**Determination of the biaxial strain in the (001) plane at which SnO2 (C2) attains a specified volume per atom**

A value of the biaxial strain in the (001) plane is sought for which SnO2 (C2) has a volume per atom of 26.4 Å³, within 0.1 Å³. The volume per atom is calculated with PBEsol using VASP. No settings other than -2, -1, 0, +1 and +2 % are available for runs.

The search is begun at 0 %, where 26.9 Å³ is found. A value that is too high has been obtained up to this point. Given that stretching a crystal usually gives it more volume, the next run is made at -2 %. The result is 26.4 Å³. The result agrees with the target, 26.4 Å³, to within the tolerance. The search is therefore stopped.